Finding the pressure at which K2GaBO4 (F-43m) has the desired mean nearest-neighbour distance

The aim is to find the pressure at which the mean nearest-neighbour distance of K2GaBO4 (F-43m) comes to 1.9037 Å, within 0.0020 Å. Calculations with r2SCAN in the unnamed code are used for this. The available settings are limited to 0, 2.5, 5 and 7.5 GPa, and no runs can be made at other values.

Starting at 0 GPa, the result is 1.9273 Å. The value obtained is too high. Physically, pressure usually brings the atoms closer together. The search accordingly proceeds to 2.5 GPa, with a result of 1.9150 Å. Drawing a straight line through the last two results places the target at about 4.8 GPa. The run is made at 5 GPa, the nearest setting, and gives 1.9037 Å. Since this is within the tolerance, the search is closed, having taken three runs in total.